In this search, the setting that changes is the biaxial strain in the (001) plane, and the goal is an in-plane stress of −0.3 GPa for SiGeSn2 (P-4m2), within 0.1 GPa. All runs use GFN1-xTB in tblite. The calculations can only be carried out at a fixed set of settings, namely -1, -0.5, +0.5 and +1 %.

We begin at +1 %, which gives 0.7 GPa. With the current result too high, physics offers a clear hint: more stretching needs more tensile stress. Following that hint, the search moves to +0.5 %, which gives 0.4 GPa. A straight line through the last two runs reaches the target at about −0.67 %. The nearest available setting is −0.5 %, which gives −0.3 GPa. With this, the target of −0.3 GPa is met within the tolerance, and no further runs are needed.